Tuning the lattice parameter c of Si2SnC3 (P3m1) by share of Si replaced by Ge

This search determines the share of Si replaced by Ge that gives Si2SnC3 (P3m1) a lattice parameter c of 8.21 Å within 0.01 Å. Each run is a PBEsol calculation in VASP 6.6.1. The available settings are limited to 0, 16.7, 50, 83.3 and 100 %.

The first run, at 0 %, gives 8.00 Å. Starting from an extreme setting gave a value that is too low. That leaves settings on one side only, and the next run, with 16.7 %, gives 8.03 Å.

Moving further in the same direction to 83.3 % gives 8.18 Å. The linear estimate from the last two runs is about 97 %. The closest setting that can be run is 100 %, and it gives 8.21 Å. The result lies close enough to the target of 8.21 Å, so no further run is needed.

The following table gives every run described above, in chronological order.

```
share replaced (%)  c (Å)
0                    8.00
16.7                 8.03
83.3                 8.18
100                  8.21
```